# Finding the biaxial strain in the (010) plane that gives HfSnO4 (Cmmm) a chosen volume per atom

Which biaxial strain in the (010) plane gives HfSnO4 (Cmmm) a volume per atom of 12.88 Å³, within 0.03 Å³? To find out, we calculate the volume per atom with PET-OMat-S in UPET at several settings. Only the settings -0.8, 0, +0.8 and +1.6 % are open to calculation, and no values in between can be tried.

Our first calculation is made at +1.6 %. It gives 13.04 Å³. So far the value is too high. Physics gives a clear hint here: stretching a crystal usually gives it more volume. Following that hint, we move to 0 % and obtain 12.69 Å³. By a straight-line estimate from the two latest runs, we need about +0.87 %. The closest setting is +0.8 %, which gives 12.86 Å³. That is close enough to the target of 12.88 Å³, so we stop.

The following table summarizes each run described so far, keeping the order in which they were made.

| strain (%) | volume per atom (Å³) |
|---|---|
| 1.6 | 13.04 |
| 0 | 12.69 |
| 0.8 | 12.86 |